A wanted maximum zone-centre phonon frequency without LO shift among crystals of space group I4/mmm that contain oxygen

Target: a maximum zone-centre phonon frequency without LO shift of 249 cm⁻¹, tolerance 20 cm⁻¹, among 15 crystals of space group I4/mmm that contain oxygen. The calculations use CHGNet 0.3.0 in the chgnet package and treat one candidate at a time.

The table lists the mean nearest-neighbour distance of every candidate, taken from earlier calculations.

| candidate | mean nearest-neighbour distance (Å) |
|---|---|
| K2La2V3O10 | 2.07 |
| Ba2Fe2Se2Br2O | 2.75 |
| Sr2ZrO4 | 2.19 |
| Bi2SO2 | 2.51 |
| Bi2TeO2 | 2.58 |
| Bi2SeO2 | 2.54 |
| Sr2TiO4 | 2.13 |
| Ba2Fe2Se2Cl2O | 2.72 |
| Nd2FeO4 | 2.12 |
| Ba2Fe2H2Se2O | 2.49 |
| Sr2SnO4 | 2.16 |
| La2CoO4 | 2.23 |
| K2La2Zr3O10 | 2.19 |
| K2La2Hf3O10 | 2.17 |
| K2La2Sn3O10 | 2.17 |

For crystals of space group I4/mmm that contain oxygen, earlier results link a larger mean nearest-neighbour distance to a lower maximum zone-centre phonon frequency without LO shift in most cases. The search uses this to pick candidates. We start with Bi2TeO2. Its maximum zone-centre phonon frequency without LO shift comes out as 326 cm⁻¹. Since the value is too high, we choose Ba2Fe2Se2Cl2O, whose mean nearest-neighbour distance is larger at 2.72 Å. Its result is 252 cm⁻¹. The value falls within the tolerance, which makes this the crystal the search looks for.